At which share of Ti replaced by Ni does the density of Ti (fcc) reach 5.6 g/cm³, within 0.2 g/cm³? We answer this with calculations using PET-OMat-S in UPET. The available settings are 0, 25, 50, 75 and 100 %. Values between them cannot be run.

The first run, at 75 %, gives 8.0 g/cm³. The value is above the target. With only one run we cannot tell which way to move, so we try 25 %. The result is 5.5 g/cm³. The value is close enough to the target of 5.6 g/cm³, so no further run is needed. If we interpolate between the runs, the setting for exactly 5.6 g/cm³ is about 27.0 %.